14 crystals of three elements are candidates. Goal: maximum zone-centre phonon frequency without LO shift 260 cm⁻¹ within 20 cm⁻¹. The maximum zone-centre phonon frequency without LO shift of each is computed in turn with MACE-MPA-0 in MACE. Previously calculated volumes per atom of the candidates are as follows.

```
candidate	structure	volume per atom (Å³)
TiNbO4	Pmn2_1	11.50
Ga3In2As5	Imm2	26.11
Cu3AgRh2	Pm	13.85
V4CN3	Cmmm	8.70
GaAlAs2	R3m	23.50
NbAlO4	Pmma	13.58
CdSnS2	P4/mmm	22.87
ZrZn2Al	P4/mmm	16.80
HgSiN2	P3m1	12.52
LaGeAs	I-4m2	24.30
GaInAs2	R3m	26.83
NaAlGe	half-Heusler	21.71
Sr5Se4O	I4/mmm	28.98
NbWMo2	P4/mmm	16.44
```

Guide for the choice: in earlier results on crystals of three elements, those with a larger volume per atom mostly had a lower maximum zone-centre phonon frequency without LO shift.

First candidate: LaGeAs. Its maximum zone-centre phonon frequency without LO shift is 162 cm⁻¹.

The value is too low. NaAlGe, with a smaller volume per atom of 21.71 Å³, comes next and gives 244 cm⁻¹.

This meets the target. Result: NaAlGe, 244 cm⁻¹, after two runs.